Here's the question: at which share of Pt replaced by Ni does the shear modulus of TiPtGe (half-Heusler) reach 72 GPa, to within 1 GPa? We answer it with PBEsol calculations in VASP. Our options for the calculation are 0, 25, 50, 75 and 100 %. Any answer has to be one of these.

Our first run is at 100 %, and it returns 91 GPa. Look at where we started: an end of the range, and the value was already too high. Only one direction is left, so we go to 50 %, which gives 75 GPa. We moved toward the target but fell short. Continuing in the same direction to 25 % gives 70 GPa. That leaves us with no match. The neighbours 25 % and 50 % straddle 72 GPa without either meeting the tolerance. Closest is 25 %, with 70 GPa. If we just draw a straight line between their results, it reaches 72 GPa around 35 %.